**Search of crystals that contain cadmium for a specified value of band gap**

This section describes a search among 13 crystals that contain cadmium for one whose band gap equals 1.788 eV, within 0.100 eV. Each candidate is calculated individually with PBE in FLEUR. The following table lists the candidates and their known mean atomic mass.

| candidate | structure | mean atomic mass (u) |
|---|---|---|
| ZnCd3Se2S2 | I4/mmm | 78 |
| ZnCdTe2 | Pmc2_1 | 108 |
| RbCdF3 | cubic perovskite | 51 |
| MgCd2S3 | P6_3mc | 58 |
| Zn2Cd2SeS3 | P3m1 | 66 |
| KCdF3 | cubic perovskite | 42 |
| ZnCd2Pt | Pmm2 | 121 |
| ZrCdSeC | P3m1 | 74 |
| ZrTi2Cd2Sn2 | Fmmm | 93 |
| Cd4CBr4 | I4/mmm | 87 |
| CsCdF3 | cubic perovskite | 60 |
| RbCdCl3 | cubic perovskite | 61 |
| MnCdSe2 | P-3m1 | 81 |

Earlier results for crystals that contain cadmium show that those with a higher mean atomic mass mostly have a smaller band gap. This relation is used to guide the choice of candidates.

1. The first candidate is CsCdF3, whose band gap comes out as 3.272 eV.
2. The value lies above the target. The search therefore moves to Cd4CBr4, whose mean atomic mass of 87 u is higher, and obtains 0.000 eV.
3. A linear estimate from the two most recent results puts the target near a mean atomic mass of 72 u. The nearest remaining candidate is ZrCdSeC (74 u), which yields 0.927 eV.
4. On a linear estimate from the last two results, the target corresponds to a mean atomic mass of about 62 u. The candidate nearest to this is RbCdCl3, at 61 u, and the calculation gives 1.764 eV.

This is the crystal that was sought, and the search concludes here.